# Screening of crystals of three elements for a prescribed density

Objective: identify which of 12 crystals of three elements has a density of 8.3 g/cm³, within 0.2 g/cm³. The density is calculated for one candidate at a time with PET-OMat-S in UPET. Each candidate is listed with its mean atomic mass, which does not need to be calculated.

| candidate | mean atomic mass (u) |
|---|---|
| Ta3AgW4 (Pm) | 173 |
| MgAuSb (half-Heusler) | 114 |
| Ge7TeSe6 (C2/m) | 79 |
| TaNbSe8 (P422) | 91 |
| MgSiN2 (Pna2_1) | 20 |
| La2Al3In (Pmm2) | 79 |
| SrEuGe4 (I-4m2) | 88 |
| Ti2VFe3 (P-3m1) | 52 |
| MnNiO3 (R-3) | 32 |
| In3NiPd (P3m1) | 102 |
| K3Na3Bi2 (P-6m2) | 76 |
| Hg3Te2Se (C222_1) | 156 |

Among crystals of three elements, a higher mean atomic mass has mostly gone with a higher density in earlier results. The next candidate is chosen on this basis.

The search begins with SrEuGe4, which gives 5.8 g/cm³. Below target. Selecting a higher mean atomic mass: MgAuSb, mean atomic mass 114 u, result 8.2 g/cm³. This crystal meets the criterion, which concludes the search.